Which of 13 films with (110) faces has an ionisation energy of 7.6 eV, within 0.1 eV? To answer this, candidates are calculated one after another using LAK in VASP 6.6.1. The geometries used here are not relaxed with the same method as the properties. They come from an earlier relaxation with PBE. The candidates and their band gap, as obtained in earlier calculations, are tabulated below.

| candidate | crystal structure | film | band gap (eV) |
|---|---|---|---|
| HgSe(110) | zinc blende | 20.0 Å | 0.23 |
| CdSe(110) | zinc blende | 6.6 Å | 1.93 |
| MgSe(110) | rock salt | 11.7 Å | 1.86 |
| YScInN3(110) | – | 10 Å, Y at the surface | 1.18 |
| TaAlO4(110) | C2/m | 7.2 Å | 4.58 |
| NbNO(110) | I4_1md | 9.7 Å | 2.08 |
| NaCl(110) | – | 8 Å, Na at the surface | 5.06 |
| Y2Si2SeO6(110) | – | 11 Å, Se at the surface | 4.37 |
| MgO(110) | rock salt | 18.0 Å | 2.54 |
| InAgSe2(110) | I-42d | 4.4 Å | 2.24 |
| LiSi2N3(110) | Cmc2_1 | 13.8 Å | 4.33 |
| InP(110) | zinc blende | 10.5 Å | 1.67 |
| GaP(110) | zinc blende | 5.8 Å | 0.98 |

The choice is guided by earlier results for films with (110) faces, in which a larger band gap usually accompanies a higher ionisation energy.

1. MgO(110) is taken first, and its ionisation energy is 5.0 eV.
2. The value falls short of the target, so the next candidate should have a larger band gap. TaAlO4(110), at 4.58 eV, gives 7.6 eV.

The result is within tolerance of the target, which identifies this as the crystal sought.